What biaxial strain in the (100) plane puts the maximum atomic spin moment of Hf2VWO8 (Cmmm) at 2.256 μB? Within 0.006 μB is good enough. We try settings one by one with LDA in SIESTA. Before these runs, the structures had already been relaxed, using r2SCAN. We can't pick any setting we like. We can run at -1, 0, +1 and +2 %, and only there.

Let's begin at -1 %. We get 2.172 μB.

Too low at the extreme setting. So we can drop that end and look only the other way. +1 % is next. The result is 2.258 μB.

This one is within the tolerance. So we are finished. It took two runs.